Among 11 crystals that contain nickel, one with a density of 4.78 g/cm³, within 0.20 g/cm³, was searched for by calculating candidates one by one with HSE06 in the unnamed code.

Already known for all candidates, the mean atomic mass is shown below.

```
candidate	structure	mean atomic mass (u)
NiTeSe	P3m1	88
CoNi2W2Si4	P3m1	73
Sr2NiCuP2	P-6m2	60
NiIrSi2	Pmm2	77
CoNiPt4	P4/nmm	150
ZrNiO3	R-3	40
NiWO4	P2/c	51
NiIrSi2	Pmc2_1	77
BaSrNi2S6	P-3m1	53
TaNi6Si4	P-6m2	59
MgNiO3	R-3	26
```

Earlier results for crystals that contain nickel show that those with a higher mean atomic mass mostly have a higher density, and this trend guided the choice of candidates.

We began with CoNi2W2Si4, whose density comes out as 8.80 g/cm³. Being too high, the value calls for a lower mean atomic mass. For ZrNiO3, with 40 u, the result is 5.77 g/cm³. From the last two results, a straight line meets the target at a mean atomic mass of roughly 29 u. Among those left, MgNiO3 is nearest with 26 u, and its result is 4.72 g/cm³. No other candidates were needed, because this crystal meets the target of 4.78 g/cm³ within the tolerance.